Target: phonon-limited resistivity at 300 K of HfC (rock salt) equal to 12.6 μΩ cm ± 0.2 μΩ cm, varying the pressure. Method: r2SCAN, run in the unnamed plane-wave code. Only the settings 0, 4, 8 and 16 GPa can be computed.

Starting at 4 GPa, the result is 12.3 μΩ cm. The value is below the target. To find which way the setting must move, a second run is made at 16 GPa, which gives 10.6 μΩ cm.

The previous step went the wrong way. Reversing direction, a run at 0 GPa gives 13.1 μΩ cm. The search ends without a setting within the tolerance. The neighbouring settings 0 GPa and 4 GPa give results on either side of 12.6 μΩ cm. The nearest result is that of 4 GPa, 12.3 μΩ cm. A straight line between the two results gives the target at approximately 2.5 GPa.

A complete record of the runs, in the order carried out, is given below.

| pressure (GPa) | resistivity from phonons at 300 K (μΩ cm) |
|---|---|
| 4 | 12.3 |
| 16 | 10.6 |
| 0 | 13.1 |